Question: which of 10 crystals that contain scandium has a bulk modulus of 165.33 GPa, within 3.00 GPa? The bulk modulus is calculated with PBEsol in the unnamed code, one candidate at a time.

Below is the formation energy for each candidate, taken from earlier calculations.

```
candidate,structure,formation energy (eV/atom)
ScCu2,I4/mmm,-0.2557
Sc2BiP,P6_3/mmc,-1.1485
Sc2PtIr,P4/mmm,-1.1061
ScAl,CsCl type,-0.4702
Sc2AlN3,P4/mmm,-1.7108
Sc4Ga2Ge3O15,Cc,-2.5547
Sc2Si2O7,C2/m,-3.2473
Sc5As4Se,I4/m,-1.5154
Y3Sc2InSb6,P3m1,-0.8658
ScInCdO4,R3m,-2.1132
```

Earlier data on crystals that contain scandium help here. Those with a higher formation energy tend to have a lower bulk modulus. So the formation energy points to the next candidate.

Start with Sc4Ga2Ge3O15. Result: 150.82 GPa. Too low. Next comes a crystal with a lower formation energy, Sc2Si2O7 (-3.2473 eV/atom). Result: 167.03 GPa. This crystal matches the target 165.33 GPa. The search stops after two runs.